This section seeks the share of Sb replaced by As for which Al2SbP (P-4m2) attains a mean nearest-neighbour distance of 2.43 Å, allowing a deviation of 0.01 Å. The mean nearest-neighbour distance is calculated with PET-MAD-S 1.6 using UPET 0.3.1. Runs were possible at 0, 33.3, 66.7 and 100 % only, and the discussion below is confined to these settings.

The first calculation, at 33.3 %, gives 2.45 Å.

Because the value is too high and one run does not show which way to move, a second setting, 100 %, is tried. The result there is 2.40 Å.

Linear estimation from the two latest runs suggests a setting of about 60 %. The nearest available choice, 66.7 %, is calculated next and yields 2.43 Å.

As this value is within the tolerance of the target, the search is concluded, having required three runs in total.